A maximum atomic spin moment of 2.5 μB, to within 0.2 μB, is wanted from among 9 crystals of three elements. The maximum atomic spin moment is worked out in VASP 6.6.1 with PBE+U, one crystal at a time.

Earlier calculations give the volume per atom of each candidate, as listed below.

| candidate | structure | volume per atom (Å³) |
|---|---|---|
| NiPb2F6 | Cmce | 16.2 |
| MgMn2F10 | C2 | 13.4 |
| Gd2Pd3Ge2 | Pmma | 20.4 |
| Eu2Bi2O5 | P2_1/c | 17.8 |
| NiPd2F6 | Cmce | 14.2 |
| Li5MnF8 | Cmmm | 10.5 |
| BaCr4O9 | P-6c2 | 15.4 |
| Eu5Ni2B6 | R-3m | 17.3 |
| V2Cr4O13 | Fmmm | 11.7 |

Among crystals of three elements, a larger volume per atom has mostly gone with a larger maximum atomic spin moment in earlier results. The search uses this as a guide, within crystals of three elements.

Starting with MgMn2F10, the result is 2.9 μB. Above the target, so the search moves to a smaller volume per atom. V2Cr4O13, with 11.7 Å³, gives 2.4 μB. This is the crystal in question, and the search ends.